### Searching crystals that contain tungsten for a target longitudinal speed of sound

There are 12 crystals that contain tungsten to choose from. We want a longitudinal speed of sound of 6.03 km/s, with a tolerance of 0.08 km/s. UPET computes one candidate at a time with PET-OMat-S.

Below, each candidate appears with its known mean atomic mass.

| candidate | structure | mean atomic mass (u) |
|---|---|---|
| RhIrW2 | Pmma | 165.7 |
| WMo3 | P4/mmm | 117.9 |
| HfV2WO8 | P2 | 49.4 |
| CrW2MoN4 | Cm | 71.5 |
| W3MoN4 | Pmn2_1 | 87.9 |
| NbCo4Ir2W | Amm2 | 112.1 |
| Ti3VWC5 | R3m | 43.8 |
| TaWCN | P-6 | 97.7 |
| Ru3W | Pmmm | 121.8 |
| Zr3WO8 | P-4m2 | 48.8 |
| TiIn6W | C2/m | 115.1 |
| HfTa4W2C7 | R3m | 96.7 |

Earlier results for crystals that contain tungsten show a pattern. Those with a higher mean atomic mass mostly have a lower longitudinal speed of sound. This guides the choice. We start with WMo3. The result is 5.85 km/s. The value falls short of the target. We pick a lower mean atomic mass. NbCo4Ir2W has 112.1 u and yields 5.60 km/s. The value for NbCo4Ir2W moved further from the target. The tendency with mean atomic mass does not hold here. The search proceeds. Since the value was below the target, the search moved to a lower mean atomic mass with TaWCN, at 97.7 u, which gave 5.98 km/s. This matches the target of 6.03 km/s. The crystal sought is found after three runs.